The volume per atom of Ge5Sn (C2/m) is to be brought to 25.825 Å³, within 0.030 Å³, by choosing the biaxial strain in the (001) plane. Each run is a PBE calculation in VASP. We may carry out runs at -1, -0.5, 0, +0.5 and +1 % and at no intermediate or additional settings.

Run 1 at −1 %: 25.506 Å³.

The value so far is too low. Since stretching a crystal usually gives it more volume, the next setting to try is −0.5 %, which gives 25.680 Å³.

A straight line through the two latest results meets the target near −0.08 %, so the next run is at 0 %: 25.840 Å³.

That is close enough to the target, so we stop here.